We want the strain along [100] under uniaxial stress at which the volume per atom of ScAlIn2N4 (Cm) reaches 13.87 Å³, within 0.01 Å³, and we find it with r2SCAN calculations in VASP 6.6.1. The settings we can actually compute are -2, -1, 0, +1 and +2 %, and that is the full list.

Our first try is at 0 %, and it comes out at 13.93 Å³. Right now we are too high. Here the physics helps: stretching a crystal usually gives it more volume. That points us to -1 %, which gives 13.87 Å³. That is within the tolerance, so we stop here after two runs.